Looking through crystals that contain lithium to match a required minimum direct gap

The question was which of 9 crystals that contain lithium would reach a minimum direct gap of 1.406 eV, to within 0.300 eV. To answer it, the minimum direct gap was calculated for one candidate after another with r2SCAN, using VASP. From earlier calculations, the volume per atom of every candidate was already known. These values are listed below.

```
candidate	structure	volume per atom (Å³)
Li2S	antifluorite	15.306
LiF	wurtzite	9.793
LiLaSb2O7	I-4m2	13.575
LiAlGe	half-Heusler	17.649
LiHf2AlO6	Pmm2	12.513
Li3LaAsP	P3m1	18.585
Na2Li2TeSe3	P3m1	23.916
Li2ZrF6	P-31m	10.865
CaLiSb	P4/nmm	25.168
```

Among crystals that contain lithium, a larger volume per atom had mostly come with a smaller minimum direct gap in earlier results, so this trend was followed when picking candidates.

First, Li2ZrF6 was calculated, giving a minimum direct gap of 7.498 eV. To bring the value down, a candidate with a larger volume per atom was needed. The choice was Na2Li2TeSe3, at 23.916 Å³, and its result was 0.404 eV. To bring the value up, a candidate with a smaller volume per atom was needed. The choice was LiAlGe, at 17.649 Å³, and its result was 1.958 eV. A linear estimate from the last two results placed the target at a volume per atom of about 19.875 Å³. The nearest candidate left was Li3LaAsP (18.585 Å³), which gave 1.235 eV. This crystal was therefore the one sought, found after four runs.